To find the pressure at which ZnCdSn2O4 (Imm2) has a band gap of 0.155 eV (within 0.030 eV), I did a series of LDA runs with GPAW. Bear in mind that the structures were relaxed with a different method, r2SCAN+D3(BJ), before these runs. Bear in mind that the only settings available for runs are 0, 1.5, 3 and 6 GPa.

At 0 GPa, the starting point, the result was 0.786 eV.

The first run used a setting at one end of the range, and its result was too high. That leaves only the settings on one side, so I tried 1.5 GPa next, which gave 0.592 eV.

Drawing a straight line through the last two results gives about 4.9 GPa for the target. The closest setting I could use was 6 GPa, and there the result was 0.162 eV.

That falls within the tolerance, so no further runs were needed.